Effect of shear strain between [11-20] and [1-100] on the mean nearest-neighbour distance of InP (wurtzite)

The aim is the shear strain between [11-20] and [1-100] giving InP (wurtzite) a mean nearest-neighbour distance of 2.5777 Å, within 0.0008 Å, found by PBE calculations in VASP 6.6.1. Values exist only at 0, +2.25, +4.5 and +6.75 %, with no intermediate settings.

The first run, at +2.25 %, gives 2.5716 Å.

The value is too low, and one run does not show which way to go, so +4.5 % is tried next: 2.5660 Å.

By a straight line through the two latest runs, the target lies at about -0.2 %, so 0 % is next, giving 2.5778 Å.

This is within the tolerance of the target, and the search ends.